Goal: among 13 crystals that contain germanium, find one with a bulk modulus of 190.7 GPa within 8.0 GPa. The bulk modulus is computed with SevenNet-0 in SevenNet 0.13.0 for one candidate after another. Earlier calculations give the volume per atom for each candidate, as follows.

```json
[
  {"candidate": "SiGeSn2O8", "structure": "Cmm2", "volume per atom (Å³)": 10.655},
  {"candidate": "Si3Ge5Sn2", "structure": "Imm2", "volume per atom (Å³)": 24.631},
  {"candidate": "NiGe", "structure": "CsCl type", "volume per atom (Å³)": 12.839},
  {"candidate": "Zn2GeSnAs4", "structure": "I-4", "volume per atom (Å³)": 24.903},
  {"candidate": "Sc2AgGeN4", "structure": "P-6m2", "volume per atom (Å³)": 13.408},
  {"candidate": "Ge3Se4O2", "structure": "P1", "volume per atom (Å³)": 24.747},
  {"candidate": "Hf2SiGeO8", "structure": "P2/m", "volume per atom (Å³)": 10.740},
  {"candidate": "ZrGe2O6", "structure": "P-31m", "volume per atom (Å³)": 10.818},
  {"candidate": "Ta2W2Si5Ge3", "structure": "Pm", "volume per atom (Å³)": 14.955},
  {"candidate": "Co3PdSi2Ge2", "structure": "Pm", "volume per atom (Å³)": 13.249},
  {"candidate": "Ge3Sn2Pb3", "structure": "Pm", "volume per atom (Å³)": 34.660},
  {"candidate": "GeC7", "structure": "P-43m", "volume per atom (Å³)": 6.755},
  {"candidate": "GeO2", "structure": "P4_2/mnm", "volume per atom (Å³)": 9.748}
]
```

Earlier results for crystals that contain germanium show that those with a larger volume per atom mostly have a lower bulk modulus. This relation guides the choice among the candidates. For Co3PdSi2Ge2, the first candidate, I get 159.1 GPa. The value lies below the target, which points to a smaller volume per atom. The next candidate is GeO2, with 9.748 Å³, and it yields 195.8 GPa. That is within tolerance of the target, so this is the crystal the search was for.